# A search of crystals that contain copper for a prescribed degree of spin polarisation near the Fermi level

The question is which of 16 crystals that contain copper has a degree of spin polarisation near the Fermi level of 46.1 %, within 3.0 %. The degree of spin polarisation near the Fermi level is calculated for one candidate at a time with WC in SIESTA 5.4.2.

The mean atomic mass of each candidate is already known and is listed in the following table.

| candidate | structure | mean atomic mass (u) |
|---|---|---|
| CoCu | C2 | 61.24 |
| Mn3Zn4Cu | Cmmm | 61.23 |
| CoCuAgSn | F-43m | 87.26 |
| CoCu3 | Imm2 | 62.39 |
| CoCu | CsCl type | 61.24 |
| CuSO4 | F-43m | 26.60 |
| NiCu | P4/mmm | 61.12 |
| FeCu | P4/mmm | 59.70 |
| NiCuO2 | R-3m | 38.56 |
| Mg2ZnCuO4 | R3m | 30.19 |
| Cu2F3 | R-3c | 36.82 |
| CoCu | R-3m | 61.24 |
| AlCu2Mo | F-43m | 62.51 |
| CoCu2Sn | Heusler | 76.18 |
| NiCu2Ru | P4/mmm | 71.71 |
| CoCu5Ag2 | P3m1 | 74.05 |

The selection relies on a trend found earlier for crystals that contain copper: a higher mean atomic mass mostly accompanies a lower degree of spin polarisation near the Fermi level.

The first candidate is CoCuAgSn, whose degree of spin polarisation near the Fermi level comes out as 39.5 %. The value lies below the target. Choosing a lower mean atomic mass, the next candidate is CoCu2Sn at 76.18 u, giving 47.5 %. With this result the search among the crystals is complete, after two runs.